Screening crystals of space group I-4 by minimum direct gap

To find which of 11 crystals of space group I-4 reaches a minimum direct gap of 0.672 eV within 0.070 eV, calculations with optB88-vdW in VASP are made candidate by candidate. Before these calculations, the structures were relaxed with another method, r2SCAN. Each candidate's mean atomic mass is known beforehand and appears in the table below.

```json
[
  {"candidate": "Na2CuPS4", "mean atomic mass (u)": 33.6},
  {"candidate": "CuAu2PS4", "mean atomic mass (u)": 77.1},
  {"candidate": "Li2CuPS4", "mean atomic mass (u)": 29.6},
  {"candidate": "CuAg2PS4", "mean atomic mass (u)": 54.8},
  {"candidate": "Li2GaInS4", "mean atomic mass (u)": 40.8},
  {"candidate": "Na2GaInS4", "mean atomic mass (u)": 44.8},
  {"candidate": "K2GaInS4", "mean atomic mass (u)": 48.9},
  {"candidate": "GaInAg2S4", "mean atomic mass (u)": 66.1},
  {"candidate": "AlAgSnTe4", "mean atomic mass (u)": 109.1},
  {"candidate": "Ga2HgTe4", "mean atomic mass (u)": 121.5},
  {"candidate": "AlPO4", "mean atomic mass (u)": 20.3}
]
```

The choice is guided by earlier results for crystals of space group I-4: in these, a higher mean atomic mass mostly comes with a smaller minimum direct gap.

The first candidate is Na2CuPS4, and its minimum direct gap comes out as 2.258 eV. Next, because the value is too high, comes GaInAg2S4, whose mean atomic mass of 66.1 u is higher. Its result is 0.666 eV. The crystal thus meets the target within the tolerance, and the search ended.